On the shear strain between [001] and [110] required for a given band gap of KTaO3 (cubic perovskite)

This section seeks the shear strain between [001] and [110] that brings the band gap of KTaO3 (cubic perovskite) to 3.038 eV within 0.006 eV, using a series of TASK calculations in GPAW. Relaxation of the crystal structures was carried out in advance with r2SCAN. The set of settings at which calculations were possible is limited to 0, +1.8, +3.6 and +5.4 %.

At 0 %, the initial run yields 3.162 eV. A value that is too high at an extreme setting leaves only one direction open. Accordingly, +3.6 % was examined next, and it gave 3.087 eV. A linear estimate from the last two runs places the target near +6.0 %. The closest setting that can be used is +5.4 %, and there the value is 3.039 eV. This value meets the target of 3.038 eV within the tolerance, so no further runs are required.

The complete sequence of runs is given in the table that follows, beginning with the earliest.

| strain (%) | band gap (eV) |
|---|---|
| 0 | 3.162 |
| 3.6 | 3.087 |
| 5.4 | 3.039 |